The search covers 13 films with (001) faces, looking for an ionisation energy of 6.8 eV with a tolerance of 0.1 eV. Each candidate is calculated separately with HSEsol in VASP. Structural relaxation preceded these calculations and used PBEsol. The following table collects the band gap of each candidate from earlier calculations.

| candidate | crystal structure | film | band gap (eV) |
|---|---|---|---|
| TiGe2O6(001) | C2 | 11.6 Å | 5.275 |
| SnF2(001) | P2_12_12_1 | 16.3 Å | 4.257 |
| HfTiO4(001) | P2/c | 7.6 Å | 3.805 |
| SnPb2S3(001) | Immm | 12.4 Å | 1.045 |
| SiGe(001) | Pmma | 11.1 Å, H-capped | 1.773 |
| K2In3I5(001) | – | 12 Å, K at the surface | 2.584 |
| SrS(001) | – | 15 Å, Sr at the surface | 3.312 |
| ZnO(001) | rock salt | 8.5 Å | 2.397 |
| TaInO4(001) | P2/c | 7.8 Å | 4.224 |
| TaAlSeO3(001) | – | 10 Å, Se at the surface | 1.892 |
| MgHfTiO5(001) | C2/m | 10.1 Å | 3.329 |
| BeO(001) | P4_2/mnm | 4.0 Å | 6.361 |
| In3Tl2I5(001) | – | 12 Å, Tl at the surface | 2.006 |

Within films with (001) faces, those with a larger band gap have mostly shown a higher ionisation energy in earlier results, and the selection follows this rule.

SrS(001) comes first and gives 5.3 eV. With the result below the target, the search moves to a larger band gap and takes TiGe2O6(001) (5.275 eV), which gives 9.6 eV. A straight line through the last two results puts the target at a band gap of about 3.997 eV. Of the remaining candidates, HfTiO4(001) comes nearest with 3.805 eV and gives 7.1 eV. Joining the last two points by a straight line gives about 3.629 eV as the band gap for the target. Among those left, MgHfTiO5(001) at 3.329 eV is nearest, with a result of 6.8 eV. This is the crystal sought, and the search ends.